## Adjustment of pressure to set the volume per atom of ZnCu2PbSe4 (I-4)

The aim was to find the pressure at which the volume per atom of ZnCu2PbSe4 (I-4) reached 22.0 Å³, within 0.1 Å³. This was answered with r2SCAN calculations in the unnamed code. Runs were possible only at the following settings: 0, 2, 4 and 6 GPa.

The first run, at 0 GPa, gave 23.9 Å³.

The result up to this point was too high, and pressure lowers the volume per atom. The search therefore went on with 2 GPa, which gave 23.2 Å³.

From the last two runs, a linear estimate pointed to about 5.4 GPa. At 6 GPa, the nearest setting available, the result was 22.0 Å³.

The value lay within the tolerance, which ended the search.